## Finding the pressure at which ZrNb5N6 (R32) reaches a target volume per atom

The question is at which pressure the volume per atom of ZrNb5N6 (R32) reaches 10.96 Å³, within 0.01 Å³. This can be answered with calculations using PBE in SIESTA. Of all the settings one might want, only 0, 1.5, 3 and 6 GPa can actually be computed.

The first run, at 0 GPa, gives 11.02 Å³. The value so far is too high. Since pressure lowers the volume per atom, the next setting to try is 3 GPa, which gives 10.91 Å³. Drawing a straight line through the last two points puts the target near 1.6 GPa. I used 1.5 GPa, the closest available setting, and got 10.96 Å³. This result is close enough to 10.96 Å³, and the search ends after three runs.